At which pressure does ZrHfO4 (Pc) have a volume per atom of 11.111 Å³? A deviation of up to 0.060 Å³ is accepted. The search uses PET-OMAD-S calculations run in UPET 0.3.1. Calculations can be performed at 0, 4, 8, 12 and 16 GPa and at no other setting.

The first setting is 16 GPa. It yields 10.336 Å³. The last result was too low. It follows from physics that pressure lowers the volume per atom. The search accordingly proceeds to 8 GPa. The run gives 10.862 Å³. The last two results define a straight line. It meets the target near 4.2 GPa. The next run is at 4 GPa, the nearest available setting, and gives 11.139 Å³. This matches the target of 11.111 Å³ closely enough. The search ends.